The target is a density of 5.689 g/cm³ for AlNi (R-3m), to within 0.009 g/cm³. The setting varied is biaxial strain in the (0001) plane, and each run uses EAM in LAMMPS 22 Jul 2025. Of all possible settings, only -0.8, 0, +0.8 and +1.6 % are covered by calculations.

The search begins at 0 %, with a result of 5.813 g/cm³. Given that stretching a crystal usually lowers its density, and that the present result is too high, the search continues with +0.8 %. The value there is 5.750 g/cm³. A straight line through the last two runs reaches the target at about +1.57 %. The nearest available setting is +1.6 %, which gives 5.689 g/cm³. After three runs, the setting +1.6 % meets the target of 5.689 g/cm³ with a result of 5.689 g/cm³.